I ask at which pressure the volume per atom of TaNbN2 (Pmm2) reaches 10.42 Å³, within 0.01 Å³, and answer it with AM05 calculations in VASP. Only the settings 0, 1.5, 3 and 6 GPa are open to calculation.

A first calculation at 0 GPa yields 10.60 Å³. So far the result is too high. It is known that pressure lowers the volume per atom. This points me to 1.5 GPa, and that run gives 10.55 Å³. From the last two runs, a straight line points to about 5.4 GPa. At 6 GPa, the nearest available setting, the result is 10.42 Å³. With this value inside the tolerance, the search is complete after three runs.